The target is a mean nearest-neighbour distance of 1.720 Å for LuNbSi2O8 (I-4m2), with a tolerance of 0.002 Å. The setting varied is the biaxial strain in the (001) plane. Each run uses LDA in GPAW. Calculations could be carried out at -3, -1.5, 0, +1.5 and +3 % and at no other settings.

A first calculation at 0 % returns 1.710 Å. The result so far is too low. It is known that stretching a crystal usually moves its atoms apart. The next run therefore uses +3 %. It gives 1.730 Å. By a linear estimate, the target lies at roughly +1.5 %. The run is made at +1.5 %, the nearest available setting. It returns 1.720 Å. The result is within the tolerance. No further runs are needed.